The aim is to find, among 14 sheets that contain indium, one with an ionisation energy of 4.942 eV, within 0.090 eV. Candidates are calculated one by one with rev-vdW-DF2 in VASP 6.6.1. From earlier calculations, the candidates have the following band gaps:

| candidate | form | band gap (eV) |
|---|---|---|
| In2Te5 | 2 layers | 0.864 |
| MgIn2Se4 | 2 layers | 0.457 |
| InI | 3 layers | 1.525 |
| GaInS3 | single layer | 1.970 |
| InSiTe3 | single layer | 0.816 |
| In2SbCl | single layer | 0.915 |
| In2SeS | 2 layers | 1.113 |
| InBr | 3 layers | 1.325 |
| Al2InTlBr8 | single layer | 2.364 |
| InSe | single layer | 1.487 |
| InB2N3 | 2 layers | 2.463 |
| InS | 2 layers | 1.286 |
| InBr3 | 3 layers | 2.422 |
| Ga3In3Se4S2 | single layer | 1.548 |

The choice draws on earlier results for sheets that contain indium: there, a larger band gap usually comes with a higher ionisation energy. For InBr, the first candidate, the ionisation energy comes out as 4.663 eV. The value falls short of the target, which points to a larger band gap. InI, with 1.525 eV, gives 4.906 eV. This crystal fits the target, and no further candidates are needed.